We look for the share of V replaced by Cr at which V (bcc) has a density of states near the Fermi level of 1.55 states/eV per atom. A deviation of up to 0.05 states/eV per atom is accepted. The calculations use LDA in SIESTA. Calculations are available only at 0, 25, 50 and 75 %.

At 75 %, the first run gives 0.57 states/eV per atom. The first run was made at a setting at one end of the range, and its value was too low, so only settings on one side remain. The next run therefore uses 25 %, which gives 1.22 states/eV per atom. The last step helped but did not go far enough. The next run, at 0 %, goes further. It gives 1.52 states/eV per atom. The result lies within the tolerance. The search took three runs in total.